The mean nearest-neighbour distance of Si3N4 (I-43d) should come to 1.7466 Å, within 0.0006 Å. The question is which biaxial strain in the (001) plane achieves this, and PW91 calculations in VASP settle it. Runs were possible at a fixed set of values, namely -1.5, -1, -0.5 and 0 %.

A first run at 0 % returns 1.7554 Å. A known effect guides the next step: stretching a crystal usually moves its atoms apart. The value so far is too high. So the search moves to -1 %. That run gives 1.7486 Å. A straight line through the last two runs reaches the target at about -1.29 %. The nearest available setting is -1.5 %, which gives 1.7454 Å. No setting hits the target. The results for -1.5 % and -1 %, two neighbouring settings, bracket 1.7466 Å. Both miss by more than the tolerance. The nearest is -1.5 %, which gives 1.7454 Å. Drawing a straight line between the two results puts the target at roughly -1.31 %.